We seek a crystal among 13 crystals of four elements with a minimum direct gap of 3.797 eV, within 0.100 eV. The minimum direct gap is computed for one candidate at a time. The calculations use revTPSS in VASP.

Earlier calculations give the mean nearest-neighbour distance of each candidate. The table lists these values.

```
candidate   structure  mean nearest-neighbour distance (Å)
Cs2TaNbO6       Fm-3m                                2.231
Ba2ZrTiO6      P4/mmm                                2.187
Sc2HfGeO7          Cm                                1.899
MgGaInO4          R3m                                1.995
SrCaTeS           R3m                                3.028
Li2SnTeO6          R3                                1.959
Rb2CdSe2O6       R-3m                                2.014
Ca2ZrTiO6      P4/mmm                                2.124
ZrSnPb2O6         R3m                                2.137
BaSn2PbO6        I4mm                                2.186
Cs2InAgBr6      Fm-3m                                2.964
HgPb4Te4Se        R3m                                3.124
KScHf2O6         Amm2                                2.099
```

We limit the rule to crystals of four elements. For these, earlier results show that a larger mean nearest-neighbour distance mostly means a smaller minimum direct gap. The next candidate is chosen accordingly.

The first candidate is ZrSnPb2O6. Its minimum direct gap comes out as 2.934 eV. The result lies below the target. So we move to a smaller mean nearest-neighbour distance. Sc2HfGeO7, with 1.899 Å, gives 4.640 eV. A linear estimate asks for a mean nearest-neighbour distance of about 2.017 Å. Of the remaining crystals, Rb2CdSe2O6 is nearest, with 2.014 Å. This gives 4.146 eV. Draw a straight line through the last two points. It meets the target near a mean nearest-neighbour distance of 2.095 Å. KScHf2O6 is closest, at 2.099 Å, and yields 3.810 eV. This matches the target of 3.797 eV. The crystal sought is found after four runs.